Goal: find the biaxial strain in the (001) plane at which the in-plane stress of Mo4Se7S (Pm) reaches 2.997 GPa, within 0.700 GPa. Calculated with r2SCAN+D3(BJ) in VASP. Settings are limited to -3, -1.5, +1.5 and +3 %. Other values cannot be run.

Started at -1.5 %. Result: -3.732 GPa. So far the value is too low. We know that more stretching needs more tensile stress. That points to +3 %, which gives 6.292 GPa. A line through the last two points hits the target near +1.5 %. Closest option is +1.5 %. Got 3.293 GPa. This meets the target of 2.997 GPa. Done after three runs.